For YRh3C (Pm-3m), we search for the strain along [111] under uniaxial stress that yields a maximum zone-centre phonon frequency without LO shift of 381.88 cm⁻¹ within 0.10 cm⁻¹, running PBEsol calculations in VASP. Only the settings -1.5, 0, +1.5 and +3 % enter the calculations, so the answer must come from among them.

The first run, at 0 %, gives 382.07 cm⁻¹.
The value lies above the target. One run alone does not reveal the direction, so we try +1.5 % next and obtain 381.83 cm⁻¹.
This is within the tolerance of the target value, so the search ends.
From an interpolation between the runs, exactly 381.88 cm⁻¹ falls at about +1.19 %.